# Finding the biaxial strain in the (0001) plane at which CrMoC2 (P6_3/mmc) has a given mean nearest-neighbour distance

We want the mean nearest-neighbour distance of CrMoC2 (P6_3/mmc) to be 2.0783 Å, within 0.0010 Å. The question is which biaxial strain in the (0001) plane gives this. Calculations with PET-OMat-S in UPET 0.3.1 answer it. Only the following settings can be computed: -3, -2, -1 and 0 %.

Start with -1 %. The calculation returns 2.0851 Å. We have a value that is too high. It is known that stretching a crystal usually moves its atoms apart. This points to -2 % as the next setting. That run gives 2.0777 Å. This value is close enough to the target of 2.0783 Å. The search stops here. For exactly 2.0783 Å, interpolation between the runs gives about -1.92 %.